This section determines the pressure at which the minimum optical phonon frequency of WSiGe (I4mm) equals 184.1 cm⁻¹ to within 1.0 cm⁻¹, using r2SCAN calculations in the unnamed plane-wave code. Only the settings 0, 3, 6 and 12 GPa are accessible to the calculations.

The initial run is made at 6 GPa and yields 195.8 cm⁻¹. This is too high, and a single run does not show in which direction to move. A second run is therefore made at 3 GPa, giving 190.4 cm⁻¹. From a linear estimate based on the last two runs, the target lies at about -0.5 GPa. The next run is therefore made at 0 GPa, the nearest available setting, and gives 184.6 cm⁻¹. The result is within the tolerance, so the search is complete after three runs.